Which of 12 crystals that contain platinum has a mean nearest-neighbour distance of 2.59 Å, within 0.01 Å? The candidates were calculated one at a time with PBEsol in GPAW to answer this. The mean atomic mass, already known for each candidate, is listed in the following table.

```json
[
  {"candidate": "CdPtCl6", "structure": "R-3", "mean atomic mass (u)": 65},
  {"candidate": "PtIr9", "structure": "P-6m2", "mean atomic mass (u)": 193},
  {"candidate": "PdPtTe4", "structure": "P2_1/c", "mean atomic mass (u)": 135},
  {"candidate": "CrPtTe4", "structure": "P-3m1", "mean atomic mass (u)": 126},
  {"candidate": "Cu5PtSn6", "structure": "C2/m", "mean atomic mass (u)": 102},
  {"candidate": "Pt4Si3Ge", "structure": "Pmc2_1", "mean atomic mass (u)": 117},
  {"candidate": "NiPtGe2", "structure": "P2_1/c", "mean atomic mass (u)": 100},
  {"candidate": "NiPd2PtGe4", "structure": "Pm", "mean atomic mass (u)": 95},
  {"candidate": "Al2Pt9Ge", "structure": "P-3m1", "mean atomic mass (u)": 157},
  {"candidate": "LiPt", "structure": "CsCl type", "mean atomic mass (u)": 101},
  {"candidate": "Al2CuPt", "structure": "P2_1", "mean atomic mass (u)": 78},
  {"candidate": "AlPt", "structure": "P2_13", "mean atomic mass (u)": 111}
]
```

Earlier results for crystals that contain platinum show that those with a higher mean atomic mass mostly have a larger mean nearest-neighbour distance, and this guided the choice of candidates. Starting with PdPtTe4, the calculation yields 2.70 Å. Being too high, the result leads to Cu5PtSn6, a candidate with a lower mean atomic mass of 102 u. Its calculation gives 2.58 Å. That matches 2.59 Å within the tolerance, so this crystal is the one being looked for.